### Formation energy of Co3RhRu (Cm) as a function of share of Co replaced by Ni

Calculations with r2SCAN in GPAW 26.7.0 are used to determine the share of Co replaced by Ni at which Co3RhRu (Cm) has a formation energy of 0.0998 eV/atom, within 0.0006 eV/atom. Calculations are available only at 0, 33.3, 66.7 and 100 %, so the question can be answered only for these settings.

A first calculation is made at 100 % and gives 0.0911 eV/atom. Because the opening run at the extreme end of the range already produced a value below the target, the search could move in one direction only. At 66.7 % the result was 0.0945 eV/atom. The last two runs, joined by a straight line, point to roughly 15 %. Since 0 % is the nearest setting available, it is calculated next and gives 0.1009 eV/atom. The target lies between the results at 0 % and 66.7 %, so the next run is made at 33.3 %, between the two. It gives 0.0981 eV/atom. The target 0.0998 eV/atom falls between the results for 0 % and 33.3 %, which are adjacent settings. Both miss the tolerance. Closest: 0 %, at 0.1009 eV/atom. A straight line between the two results crosses the target near 13 %.